Among 16 crystals that contain nitrogen, one is sought whose density equals 8.8 g/cm³ to within 0.3 g/cm³. Calculations with PET-OMat-S in UPET 0.3.1 are made for a single candidate at a time.

The table below lists the known mean atomic mass of each candidate.

| candidate | structure | mean atomic mass (u) |
|---|---|---|
| YGa4InN6 | P3m1 | 47.2 |
| HfTiVN3 | P3m1 | 53.2 |
| ZrHfN2 | P4/mmm | 74.4 |
| Hf2Mo2N3 | R3m | 84.4 |
| Al2Ga2As3N | Cm | 54.0 |
| TiW3N4 | P3m1 | 81.9 |
| La2MoN2O2 | P-6m2 | 62.0 |
| ScAl2In2N5 | R3m | 39.9 |
| Hf2TiCN2 | P3m1 | 74.1 |
| HfMoN2 | P3m1 | 75.6 |
| YSc3InN5 | R3m | 40.9 |
| Zr4TiN5 | C2/m | 48.3 |
| YMgGaSnN4 | Pm | 44.7 |
| ScInBN3 | P-3m1 | 35.4 |
| Zr5Hf2N7 | C2/m | 65.1 |
| Hf3Nb2SiN6 | P-3m1 | 69.5 |

The choice is guided by earlier results for crystals that contain nitrogen, in which a higher mean atomic mass usually accompanies a higher density.

A first calculation, for Hf2Mo2N3, returns 11.4 g/cm³.

Since the result is above the target, Hf3Nb2SiN6 is chosen next for its lower mean atomic mass of 69.5 u. Its result is 10.5 g/cm³.

A straight line through the two most recent results gives an estimated mean atomic mass of 41.4 u for the target. YSc3InN5, whose mean atomic mass of 40.9 u is the nearest available, gives 5.4 g/cm³.

Linear estimate from the last two results: mean atomic mass about 60.0 u. Closest remaining candidate: La2MoN2O2, at 62.0 u. Result: 6.5 g/cm³.

The value falls short of the target, so the next candidate should have a higher mean atomic mass. Zr5Hf2N7, at 65.1 u, gives 9.0 g/cm³.

This is the crystal that was sought, and the search ends here.